# The biaxial strain in the (0001) plane at which GaInP2 (P3m1) attains a chosen mean nearest-neighbour distance

We next determine the biaxial strain in the (0001) plane that gives GaInP2 (P3m1) a mean nearest-neighbour distance of 2.447 Å, within 0.002 Å, through a series of PET-OMat-S calculations in UPET. Runs are available at -1.5, -0.75, 0, +0.75 and +1.5 % and at no other settings.

Our first calculation was done at 0 %. It yields 2.437 Å. The value so far is too low. Since stretching a crystal usually moves its atoms apart, the next run moved to +1.5 %, which gave 2.452 Å. The linear estimate based on the last two runs is about +1.00 %. Running at +0.75 %, the nearest setting on offer, gives 2.444 Å. None of the settings gives a result within the tolerance. The target, 2.447 Å, falls between the results for +0.75 % and +1.5 %, which sit next to each other in the list. Of these, +0.75 % comes closer, with 2.444 Å, while a straight-line estimate between the two gives about +1.03 %.